### Finding the share of Ga replaced by Sc at which ZnGa2O4 (spinel) reaches a chosen mean nearest-neighbour distance

Here I looked for the share of Ga replaced by Sc that gives ZnGa2O4 (spinel) a mean nearest-neighbour distance of 2.044 Å, allowing a deviation of 0.003 Å. All runs used PBE in the unnamed plane-wave code. Since the calculations can only be done at 0, 25, 50, 75 and 100 %, the question really comes down to which of these settings gets closest.

The first run, at 25 %, gives 2.014 Å.

That lies below the target, and from one run there is no way to know the right direction. So I checked 75 %, and it gives 2.043 Å. Since this is within the tolerance, the search is finished, with two runs in total.